At what biaxial strain in the (0001) plane is the volume per atom of AlTlSeS (R3m) equal to 23.519 Å³, within 0.050 Å³? We answer with optB88-vdW runs in CP2K 2026.2. Only the settings 0, +0.75, +1.5 and +2.25 % can be used for runs.

We begin at 0 % and obtain 22.954 Å³.
With the value too low and given that stretching a crystal usually gives it more volume, the search moves to +0.75 %. Result: 23.197 Å³.
Drawing a straight line through the last two points puts the target near +1.74 %. We run the nearest setting, +1.5 %, and get 23.435 Å³.
Still short of the target in the right direction, we move further to +2.25 %. It yields 23.672 Å³.
No setting meets the tolerance. The target 23.519 Å³ lies between the results for the neighbours +1.5 % and +2.25 %, but neither is close enough. The nearer is +1.5 %, with 23.435 Å³, and a straight line between the two reaches 23.519 Å³ at about +1.77 %.